Screening of crystals that contain tellurium for a given band gap

Among 11 crystals that contain tellurium, we seek one with a band gap of 1.388 eV within 0.040 eV. The calculations use PBE0 as implemented in VASP, one candidate at a time. We used structures relaxed previously with PBE+D3(BJ).

Each candidate is listed with its known mean atomic mass.

```
candidate           mean atomic mass (u)
ScSbTeSe2 (R3m)                       90
Al8Te2Se3S3 (P3m1)                    50
GaInTeSe (P3m1)                       98
Ga4Te2SeS (P3m1)                      81
Al4Te2SeS (P3m1)                      59
GaIn3Te4 (P3m1)                      116
Ga2TeS (P-6m2)                        75
Mo4Te5S3 (Pm)                         93
Bi2Te3 (R-3m)                        160
Zn3In2Te6 (P3m1)                     108
GaTlTeSe (P3m1)                      120
```

Earlier results for crystals that contain tellurium show that a higher mean atomic mass mostly goes with a smaller band gap. This trend guides the choice of candidates.

Ga4Te2SeS is calculated first. The result is 1.775 eV.

This exceeds the target. The next candidate has a higher mean atomic mass. We choose Zn3In2Te6, with 108 u, which yields 0.842 eV.

Fitting a straight line to the last two results gives a mean atomic mass of about 92 u. Of the candidates left, Mo4Te5S3 lies closest with 93 u. The calculation returns 1.744 eV.

By a linear estimate, the target corresponds to a mean atomic mass of about 99 u. GaInTeSe, at 98 u, is the nearest remaining choice. It yields 1.378 eV.

The target, 1.388 eV, is thus met by this crystal. In total the search took four runs.